There are 14 crystals that contain zinc to choose from, and the target is a band gap of 0.660 eV, within 0.100 eV. Each candidate gets its own LDA calculation in GPAW. Structural relaxation was done beforehand, with PBE.

Known values of mean atomic mass for all candidates are collected below.

| candidate | mean atomic mass (u) |
|---|---|
| MgZnGe2O4 (Pm) | 37 |
| Zn5Te2Se2S (Cm) | 77 |
| ZnPb2Cl6 (I4/mmm) | 77 |
| Zn5BeO6 (P31m) | 36 |
| MgHfZnSiO6 (R3) | 39 |
| ZnGeN2 (P2_1/c) | 42 |
| HfZn2SnO6 (R3) | 52 |
| ZnSiN2 (R3m) | 30 |
| Zr2V3Zn (R-3m) | 67 |
| ZnCd3Se3S (R3m) | 84 |
| Ti2ZnPt (P4mm) | 89 |
| Zn2HgAsP (P4mm) | 87 |
| Mn2ZnSe4 (spinel) | 70 |
| ZnCdSn2Sb4 (I-42m) | 113 |

Earlier results for crystals that contain zinc show that those with a higher mean atomic mass mostly have a smaller band gap, which helps guide the choice.

Starting with Ti2ZnPt, the calculation gives 0.000 eV.

Below the target, then. Next in line is Zn5Te2Se2S, chosen for its lower mean atomic mass of 77 u, and it gives 0.676 eV.

This is the crystal the search was looking for, found after two runs.